Problem: find the biaxial strain in the (110) plane for which the calculated band gap of CdS (zinc blende) lies within 0.01 eV of 1.54 eV. Method: r2SCAN, in VASP. The crystal structures used here had been relaxed beforehand with PBEsol. Only the following settings are available for runs: 0, +0.75, +1.5 and +2.25 %.

The first run, at 0 %, gives 1.60 eV. The result at the extreme setting exceeds the target, which leaves settings on a single side. Of these, +1.5 % is the next to run, and it returns 1.48 eV. If the value changes linearly, the target lies at about +0.75 %. So we take +0.75 %, the nearest setting, and find 1.55 eV. The value falls within the tolerance, so no further runs are needed. In all, the search took three runs.